For BaSrPb2S6 (I-42m), the aim is a volume per atom of 26.337 Å³, within 0.070 Å³, by adjusting the pressure. Each run is calculated with LDA in SIESTA. No settings other than 0, 1, 2 and 3 GPa were accessible to the calculations.

A first calculation at 3 GPa gives 25.878 Å³.

It is known that pressure lowers the volume per atom. As the current value is too low, the next run uses 2 GPa and gives 26.313 Å³.

This is close enough to the target, and two runs suffice.